Find the biaxial strain in the (0001) plane for which the minimum direct gap of Na2TaNbO6 (R3) is 2.93 eV, to within 0.01 eV. The minimum direct gap comes from r2SCAN calculations in VASP 6.6.1. All structures were first relaxed with PBEsol. The calculations here then started from them. The available settings are -1, 0, +1 and +2 %. There are no runs at any other setting.

The first run is at 0 % and gives 3.07 eV. +2 % next, since the result is too high and a single run shows no direction. It gives 2.93 eV. Inside the tolerance. The search finishes after two runs.